Candidates come from a set of 15 crystals of space group I-4, and SevenNet-0 calculations in SevenNet give the maximum zone-centre phonon frequency without LO shift of each in turn until one reaches 977.3 cm⁻¹, within 30.0 cm⁻¹. Earlier calculations provide the following values of the mean nearest-neighbour distance for the candidates.

<table>
<tr><th>candidate</th><th>mean nearest-neighbour distance (Å)</th></tr>
<tr><td>Mg2SiSnAs4</td><td>2.4874</td></tr>
<tr><td>Al4GaP5</td><td>2.3813</td></tr>
<tr><td>Si9Ge</td><td>2.3700</td></tr>
<tr><td>Sr2WTeO8</td><td>1.9704</td></tr>
<tr><td>AlIn4As5</td><td>2.5844</td></tr>
<tr><td>GaPO4</td><td>1.5953</td></tr>
<tr><td>LiLaTe2O8</td><td>1.9627</td></tr>
<tr><td>Zn2GeSnAs4</td><td>2.5098</td></tr>
<tr><td>Lu2NbVO8</td><td>1.9050</td></tr>
<tr><td>Zr2TiSiO8</td><td>1.8290</td></tr>
<tr><td>AlCu2BS4</td><td>2.0816</td></tr>
<tr><td>BeMoO4</td><td>1.6534</td></tr>
<tr><td>YV2GaO8</td><td>1.8316</td></tr>
<tr><td>Ca2WTeO8</td><td>1.9486</td></tr>
<tr><td>Li2ZnSnS4</td><td>2.3926</td></tr>
</table>

For crystals of space group I-4, earlier results indicate that the mean nearest-neighbour distance and the maximum zone-centre phonon frequency without LO shift mostly move in opposite directions. The search therefore picks candidates by their mean nearest-neighbour distance.

The search begins with AlCu2BS4. Its maximum zone-centre phonon frequency without LO shift comes out at 550.0 cm⁻¹.

This is too low, so the next candidate has a smaller mean nearest-neighbour distance: GaPO4, at 1.5953 Å. It gives 1002.2 cm⁻¹.

This crystal matches the target of 977.3 cm⁻¹, so no further candidate is needed.